## Finding the pressure at which RbIn6Ag4 (P-6m2) reaches a target volume per atom

For RbIn6Ag4 (P-6m2), where does the volume per atom hit 21.6 Å³, to within 0.1 Å³, as we vary the pressure? We find out with r2SCAN in VASP 6.6.1. What we have to work with is a fixed set of settings, namely 0, 2, 4 and 8 GPa.

Our opening run at 2 GPa yields 23.4 Å³. The value so far is too high, and since pressure lowers the volume per atom, the next setting to try is 4 GPa, which gives 22.7 Å³.

Drawing a straight line through the last two points puts the target near 7.1 GPa, so we go to 8 GPa, the closest available setting, and get 21.6 Å³. So we have hit the target of 21.6 Å³ within the tolerance, and it took three runs in total.